Exercise: the band gap of SnSiO4 (Cmmm) as a function of the pressure

Using the unnamed code and PBE, we search for the pressure at which SnSiO4 (Cmmm) reaches a band gap of 2.244 eV within 0.020 eV. Calculations are available only at the following settings: 0, 2, 4 and 8 GPa.

The first run, at 4 GPa, gives 2.040 eV.

One run cannot show whether to increase or decrease the setting, and the value is too low. At 0 GPa we obtain 1.831 eV.

The linear estimate from the last two runs is about 7.9 GPa. Taking the nearest setting, 8 GPa, we find 2.237 eV.

With this result inside the tolerance, the search ends after three runs.

For reference, all runs from this exercise are collected here in the order they were carried out.

```
pressure (GPa)  band gap (eV)
4                       2.040
0                       1.831
8                       2.237
```